The aim is to identify, among 12 crystals of four elements, a crystal whose minimum direct gap is 1.7 eV to within 0.1 eV. Candidates are calculated one after another with PBEsol using Quantum ESPRESSO 7.5.

Values of mean nearest-neighbour distance from earlier calculations are available for all candidates and are shown here.

| candidate | structure | mean nearest-neighbour distance (Å) |
|---|---|---|
| Li2ZnCdP2 | R3m | 2.484 |
| SrCaTi2O6 | I-42m | 2.057 |
| RbLaSn2O6 | P4/mmm | 2.196 |
| Zn2SiGeN4 | Pc | 1.845 |
| AlGaSbAs | R3m | 2.507 |
| ScAl2BN4 | Pm | 1.761 |
| Al2GaSb2P | Cm | 2.465 |
| Mg4SiSnO8 | P3m1 | 1.863 |
| Y2ScAlO6 | R-3 | 1.985 |
| NbIn2SbO8 | P2 | 1.974 |
| GaCuPCl | I2_12_12_1 | 2.289 |
| SrLaScO4 | I4mm | 2.134 |

In earlier results for crystals of four elements, the minimum direct gap was mostly smaller when the mean nearest-neighbour distance was larger. This tendency is used to select among the candidates.

For AlGaSbAs, the first crystal calculated, the minimum direct gap is 0.4 eV. Since the result is below target, RbLaSn2O6 is chosen for its smaller mean nearest-neighbour distance of 2.196 Å. It gives 1.7 eV. As the result falls within the tolerance, this crystal is the one the search was for.